The aim is to find, among 10 crystals that contain tin, one with a bulk modulus of 30.6 GPa within 4.0 GPa. Candidates are calculated one by one using PET-MAD-S 1.6+D3(BJ) in UPET 0.3.1.

Values of volume per atom from earlier calculations are available for all candidates:

| candidate | volume per atom (Å³) |
|---|---|
| Si6SnC7 (R3m) | 11.0 |
| ZrSn3Se2S6 (C2/m) | 23.7 |
| GeSnS4 (P2/m) | 21.3 |
| TiSn2Se2S4 (P-3m1) | 22.8 |
| TiSn2Se2S4 (P3m1) | 22.6 |
| Sn4SeS7 (Pm) | 23.3 |
| CsSnCl3 (cubic perovskite) | 33.9 |
| CsRbSnCl6 (F-43m) | 29.3 |
| TiSnSe3S (P3m1) | 23.3 |
| Si3Sn3N8 (P-6) | 13.0 |

For crystals that contain tin, earlier calculations indicate that a lower bulk modulus mostly accompanies a larger volume per atom. The candidates are ranked accordingly.

The first candidate is Si3Sn3N8, with a calculated bulk modulus of 133.3 GPa. Too high. The next choice is ZrSn3Se2S6, whose volume per atom of 23.7 Å³ is larger, and it yields 36.1 GPa. Since the value is too high, CsRbSnCl6 is tried next because of its larger volume per atom of 29.3 Å³. Its result is 14.8 GPa. The search ends here without a match. On the basis of the results so far and the rule guiding the search, the wanted crystal should have a volume per atom between 23.7 Å³ and 29.3 Å³, but none of the candidates not yet calculated falls in that range. The closest result was that of ZrSn3Se2S6, at 36.1 GPa.